Find one of 12 films with (11-20) faces whose ionisation energy is 3.895 eV, within 0.100 eV. You compute the candidates one after another using PBE in Quantum ESPRESSO.

For each candidate we already know the band gap from previous calculations, as the table shows.

```
candidate	crystal structure	film	band gap (eV)
LuF3(11-20)	P-3m1	5.8 Å	6.6
CaGa2P2(11-20)	P6_3/mmc	3.9 Å	0.7
BaCd2TeC(11-20)	P3m1	8.8 Å	0.7
AlInO3(11-20)	R3m	11.5 Å	1.5
Ca2Zn2SeS3(11-20)	P3m1	10.4 Å	2.3
MgHgS2(11-20)	R3m	4.1 Å	2.5
ZnSe(11-20)	wurtzite	6.1 Å	2.2
GaIn2As2P(11-20)	P3m1	4.2 Å	1.7
AlGa2As3(11-20)	P3m1	6.1 Å	0.4
Ca3Se2S(11-20)	P-6m2	10.2 Å	2.2
MgHg4S5(11-20)	R3m	8.4 Å	1.0
Be3Se2S(11-20)	–	11 Å, S at the surface	3.1
```

Earlier results for films with (11-20) faces show that a larger band gap mostly goes with a higher ionisation energy. We use this to choose the next candidate.

Ca2Zn2SeS3(11-20) comes first, with an ionisation energy of 5.040 eV. The result lies above the target. You move to a smaller band gap and pick BaCd2TeC(11-20) (0.7 eV), which yields 3.858 eV. That matches the target of 3.895 eV, and the search ends after two runs.